## Search over pressure for a chosen mean nearest-neighbour distance of Cr2FeS4 (spinel)

This search determined the pressure at which the mean nearest-neighbour distance of Cr2FeS4 (spinel) equalled 2.2649 Å within 0.0050 Å, using PBE in Quantum ESPRESSO 7.5. The runs were restricted to the following settings: 0, 2.5, 5 and 10 GPa.

A first calculation at 0 GPa yielded 2.3142 Å. 2.5 GPa was tried next and gave 2.2878 Å. It had been chosen because the value was too high and because pressure usually brings the atoms closer together. From the last two runs, a linear estimate placed the target at roughly 4.7 GPa. The nearest setting available was 5 GPa, which gave 2.2643 Å. With 2.2643 Å at 5 GPa, the target of 2.2649 Å was met after three runs.